Matching a target net spin moment per atom within a set of films that contain palladium

We searched 11 films that contain palladium for a net spin moment per atom of 1.793 μB (within 0.070 μB). The net spin moment per atom of each candidate was computed in turn with PBEsol in Quantum ESPRESSO. Each candidate's density of states near the Fermi level is already available from earlier calculations, and we list these values here.

| candidate | crystal structure | film | DOS within 0.2 eV of the Fermi level (states/eV per atom) |
|---|---|---|---|
| InNi3Pd(100) | – | 7 Å, In at the surface | 1.391 |
| Fe3Pd(110) | Fm-3m | 8.3 Å | 0.926 |
| Ni3AuPd(100) | – | 7 Å, Au at the surface | 1.663 |
| Ni5Pd(100) | – | 8 Å, Ni at the surface | 1.742 |
| CoPd(11-20) | WC type | 9.3 Å | 1.223 |
| SrFePdGe2(100) | I-4m2 | 4.2 Å | 0.841 |
| Mn2PdPt(110) | Pmmm | 6.6 Å | 0.523 |
| Mn3AuPd2(010) | Cmmm | 6.0 Å | 0.594 |
| FeNiPd(010) | Imm2 | 3.5 Å | 1.309 |
| Ni3Pd2(100) | C2/m | 7.3 Å | 1.687 |
| FePd(110) | P4/mmm | 3.8 Å | 1.005 |

For films that contain palladium, earlier results indicate that the net spin moment per atom is mostly smaller where the density of states near the Fermi level is higher. We rely on this when choosing candidates. For Fe3Pd(110), the first candidate, we obtain 2.219 μB. Being above the target, this calls for a candidate with a higher density of states near the Fermi level. CoPd(11-20), at 1.223 states/eV per atom, gives 1.124 μB. A linear estimate from the two latest results points to a density of states near the Fermi level around 1.042 states/eV per atom, and FePd(110) (1.005 states/eV per atom) is the nearest candidate still left. It gives 1.754 μB. This meets the target of 1.793 μB within the tolerance, so the search ends with this crystal.